At what biaxial strain in the (001) plane does Mg3ZnO4 (Cmmm) reach a mean nearest-neighbour distance of 2.136 Å, to within 0.002 Å? Calculations with AM05 in SIESTA can settle this. For this one, runs can be done at -1.2, 0, +1.2 and +2.4 % and nowhere in between.

A first calculation at 0 % comes out at 2.116 Å.

The value so far is too low. Since stretching a crystal usually moves its atoms apart, the next setting to try is +2.4 %, and that gives 2.137 Å. That meets the target within the tolerance, and the search ends here.